# Finding the strain along [0001] under uniaxial stress at which TaVSiC (R3m) attains a target transverse strain

This section determines the strain along [0001] under uniaxial stress at which TaVSiC (R3m) has a transverse strain of 0.37 %, to within 0.08 %, using PET-MAD-S 1.6 calculations in UPET. I could run the calculations only at the following settings: -2, -1, +1 and +2 %.

My first calculation was made at +2 % and gave -0.74 %. It is known that a crystal that is stretched in one direction usually shrinks across it. Because the current value was too low, this pointed to -1 % as the next setting, and the run there gave 0.37 %. With this value inside the tolerance, I ended the search, having made two runs.